# Searching crystals that contain scandium for a target density

We sought to identify which of 12 crystals that contain scandium has a density of 7.86 g/cm³, to within 0.20 g/cm³, by calculating the density of one candidate at a time with optB88-vdW in CP2K 2026.2. The candidates and their known mean atomic masses are listed in the table below.

| candidate | structure | mean atomic mass (u) |
|---|---|---|
| ScPbAsI2 | P-6m2 | 116.18 |
| Sc3AlN4 | C2/m | 27.23 |
| ScAuTe2 | P-3m1 | 124.28 |
| KScI2N2 | P4/mbm | 60.98 |
| YSc2N3 | Immm | 36.81 |
| Sc2GeTe4 | I-4m2 | 96.13 |
| Sc2GeSnTe5 | R3m | 102.14 |
| ScTaO4 | P-4m2 | 48.32 |
| Sc2CdS4 | spinel | 47.22 |
| Sc2GeTe4 | R3m | 96.13 |
| Sc6TeSe5 | P3m1 | 66.02 |
| ScZn2S3F | P-6m2 | 41.56 |

For crystals that contain scandium, previous calculations indicate that those with a higher mean atomic mass mostly also have a higher density, and the next candidate was chosen on this basis.

Sc2CdS4 was calculated first, with a density of 3.48 g/cm³.

To raise the value, a candidate with a higher mean atomic mass was selected. ScAuTe2, with 124.28 u, gave 7.76 g/cm³.

As the value lies within the tolerance, this is the crystal sought, found after two runs.